Finding the strain along [0001] under uniaxial stress that gives MnB2 (P6/mmm) the wanted maximum atomic spin moment

This entry searches for the strain along [0001] under uniaxial stress at which the maximum atomic spin moment of MnB2 (P6/mmm) is 1.89 μB, allowing 0.01 μB. LDA calculations in the unnamed plane-wave code supply the values. For reference, the settings that can be run are -1.2, 0, +1.2 and +2.4 %. Values in between cannot be computed directly.

At 0 % the result is 1.92 μB. The value is too high, but one point does not show the direction. I try +1.2 % next, which gives 1.95 μB. Linearly, the last two runs point to about −1.2 %. The run at −1.2 %, as close as the settings allow, gives 1.89 μB. This lies within the tolerance of the target, so the search ends here.

Below is the full list of these runs, in the order in which they were run.

| strain (%) | max. spin moment of an atom (μB) |
|---|---|
| 0 | 1.92 |
| 1.2 | 1.95 |
| −1.2 | 1.89 |